## Biaxial strain in the (001) plane as a handle on the in-plane stress of AlGa4Sb2As3 (Cm)

The question here is which biaxial strain in the (001) plane brings the in-plane stress of AlGa4Sb2As3 (Cm) to -0.74 GPa, with a tolerance of 0.10 GPa. The runs were done with SevenNet-l3i5 in SevenNet. Runs are possible only at the following settings: -1.6, -0.8, +0.8 and +1.6 %.

At +0.8 %, the first result is 0.67 GPa.

The current result is too high. We know that more stretching needs more tensile stress, so we move to -1.6 %, and the value there is -1.42 GPa.

From the last two runs, a linear estimate places the target at about -0.82 %. At -0.8 %, the nearest available setting, we obtain -0.70 GPa.

That is close enough to the target of -0.74 GPa, and the search stops.